## Finding a target band gap among crystals that contain arsenic

We calculate the band gap of 14 crystals that contain arsenic one by one with HSE06 in VASP until one lands within 0.090 eV of 2.004 eV. A prior PBE relaxation fixes the structures used here. Below, the table shows the mean atomic mass already available for all candidates.

```
candidate,mean atomic mass (u)
RbKMg4As2S2 (C222),43.6
LaScAs2O8 (I-4m2),38.5
In8As7P (Pm),92.1
GaIn4AsP4 (Imm2),72.8
AlInBiAs (P3m1),106.4
Al3Ga2As5 (R3m),59.5
Al6SbAs4P (Cm),51.2
BaAgAs (P6_3/mmc),106.7
B6Sb3As2P (P31m),50.9
AlGaAsP (I2_12_12_1),50.7
Al6As5P (Cm),47.3
MgCd5As4 (P-42m),88.6
Mg2AsI (R3m),62.6
Al5As2P3 (I-4m2),37.8
```

Among crystals that contain arsenic, those with a higher mean atomic mass mostly have a smaller band gap, according to earlier results. We use this to choose the next candidate.

The first candidate is GaIn4AsP4, with a band gap of 1.054 eV. To raise the value, we pick a crystal with a lower mean atomic mass, B6Sb3As2P at 50.9 u. It gives 1.080 eV. The value undershoots, so we select Al5As2P3, whose mean atomic mass of 37.8 u is lower. This gives 2.161 eV. A linear estimate places the target at about 39.7 u in mean atomic mass, so we run LaScAs2O8, whose mean atomic mass of 38.5 u is nearest. The result is 5.172 eV. LaScAs2O8 breaks the rule of thumb and moves the value away from the target. Other factors besides mean atomic mass clearly matter, so the search proceeds. To bring the value down, we pick a crystal with a higher mean atomic mass, AlGaAsP at 50.7 u. It gives 2.045 eV. The result lies within the tolerance, so this is the crystal we look for, found after five runs.